Among 10 crystals of two elements, one with a density of 13.56 g/cm³, within 0.30 g/cm³, was sought. Candidates were calculated one after another with PBE, using VASP 6.6.1.

The following table gives the known mean atomic mass of each candidate.

<table>
<tr><th>candidate</th><th>structure</th><th>mean atomic mass (u)</th></tr>
<tr><td>Cu3O2</td><td>P4/mmm</td><td>45</td></tr>
<tr><td>Hf2C</td><td>rutile</td><td>123</td></tr>
<tr><td>NaRh</td><td>Cmmm</td><td>63</td></tr>
<tr><td>In3O</td><td>P3m1</td><td>90</td></tr>
<tr><td>Be2Te</td><td>rutile</td><td>49</td></tr>
<tr><td>TiNi</td><td>WC type</td><td>53</td></tr>
<tr><td>KZn</td><td>CsCl type</td><td>52</td></tr>
<tr><td>SiO2</td><td>fluorite</td><td>20</td></tr>
<tr><td>Si2Ge</td><td>I4/mmm</td><td>43</td></tr>
<tr><td>W2Mo</td><td>Ccce</td><td>155</td></tr>
</table>

The search was guided by a trend seen earlier for crystals of two elements: where the mean atomic mass was higher, the density was mostly higher as well.

The search began with Hf2C, which gave 12.43 g/cm³. The value lay below the target, so W2Mo, with a higher mean atomic mass (155 u), followed. It gave 13.51 g/cm³. The search ended here, since this was the crystal that had been sought.